Here we have 13 crystals of three elements, and we look for one with a density of 10.41 g/cm³, within 0.30 g/cm³. The density is calculated for one candidate at a time with LDA in GPAW 26.7.0. Before we start, the table shows the known mean atomic mass of every candidate.

| candidate | structure | mean atomic mass (u) |
|---|---|---|
| AlPN2 | R3m | 21 |
| LiAlS2 | R-3m | 25 |
| ScNbO4 | P-4m2 | 34 |
| AlCoCu | half-Heusler | 50 |
| Si3Ge4C | Pm | 48 |
| NiRuSi | half-Heusler | 63 |
| SrAgAs | P6_3/mmc | 90 |
| CaTiO3 | cubic perovskite | 27 |
| Be2AsI | P3m1 | 55 |
| TiSi2O6 | C2 | 22 |
| LuZrRu2 | Heusler | 117 |
| NaLuS2 | R-3m | 66 |
| TaTeS | P-6m2 | 114 |

Here is a helpful pattern from earlier results: among crystals of three elements, the mean atomic mass and the density mostly rise together. So we let the mean atomic mass guide our choice.

We start with Si3Ge4C. Its density comes out as 4.41 g/cm³. That is too low, so next we try a crystal with a higher mean atomic mass: LuZrRu2, whose mean atomic mass is 117 u. It gives 11.61 g/cm³. A straight line through the last two results puts the target at a mean atomic mass of about 106 u. Of the crystals left, TaTeS comes nearest, with 114 u, and it gives 8.94 g/cm³. Here the search comes to an end without a hit. To see why, look at the range: based on what we have computed and the rule behind the search, the mean atomic mass should sit between 114 u and 117 u. Every candidate still left lies outside it. Of the crystals we did compute, LuZrRu2 came closest, with 11.61 g/cm³.